I want to know at which share of Zn replaced by Mg the mean nearest-neighbour distance of ZnS (zinc blende) reaches 2.406 Å, within 0.010 Å. I answer this with WC calculations in GPAW. The available runs cover 0, 25, 50, 75 and 100 % and nothing in between.

At 100 % the result is 2.448 Å. My first run used a setting at one end of the available range, and the value came out too high. That left only the settings on one side. I ran 75 % next, and it gave 2.380 Å. Neither 75 % nor 100 % gives a result within the tolerance, although these neighbouring settings bracket the target of 2.406 Å. 75 % is the closer of the two, with 2.380 Å. If the value changes linearly between them, the target lies at about 85 %.